We want to know at which share of Pb replaced by Cd the volume per atom of Pb (fcc) comes to 21.2 Å³, allowing 0.5 Å³ either way. PBEsol calculations in VASP will tell us. The settings you can choose from are 0, 25, 50, 75 and 100 %, and nothing in between can be run.

At 0 %, the first calculation gives 30.1 Å³. Our first run sat at the end of the range of settings, and its value came out too high. Only settings on one side remain, so we try 25 % next, which gives 28.2 Å³. The direction was right, the step too small. At 50 %, further along, the result is 26.0 Å³. The last step went the right way but not far enough, so we go on to 75 %. It gives 23.7 Å³. That moved toward the target, but not far enough. The next run is further on, at 100 %, and gives 21.1 Å³. That meets the target of 21.2 Å³ within the tolerance, and the search ends. By interpolation, the setting for exactly 21.2 Å³ is about 99.0 %.

For reference, the following table collects every run from this section in the order they were done.

| share replaced (%) | volume per atom (Å³) |
|---|---|
| 0 | 30.1 |
| 25 | 28.2 |
| 50 | 26.0 |
| 75 | 23.7 |
| 100 | 21.1 |